We determine, through calculations with MACE-MPA-0+D3(BJ) in MACE 0.3.16, the share of Ga replaced by Al at which the density of GaIn3Se4 (P3m1) equals 5.147 g/cm³ within 0.010 g/cm³. Because the runs could be performed only at 0, 33.3, 66.7 and 100 %, the search for the wanted value is restricted to these settings.

The search opens with a run at 66.7 %, which gives 5.046 g/cm³. The result lies below the target, and with only one run the direction is unknown, so a second run follows at 100 %, giving 4.950 g/cm³. A linear estimate from the last two runs points to about 32 %, so we run at 33.3 %, the closest available setting, and obtain 5.142 g/cm³. That is close enough to the target of 5.147 g/cm³, and the search is complete after three runs.